At what biaxial strain in the (010) plane does the density of InAlSb2 (Cm) come to 5.120 g/cm³, within 0.010 g/cm³? To answer this, we carried out PBEsol calculations with VASP. The setting can take only the values -1.5, -0.75, 0, +0.75 and +1.5 %, and no other values were available for the calculations.

At 0 %, the first calculation yields 5.028 g/cm³. Our value is too low. We know that stretching a crystal usually lowers its density, so the next setting to try is -0.75 %, and it yields 5.077 g/cm³. Fitting a straight line to the last two points gives an estimate of about -1.41 %. The next run is at the nearest available setting, -1.5 %, and gives 5.123 g/cm³. This is within the tolerance, so the search is complete.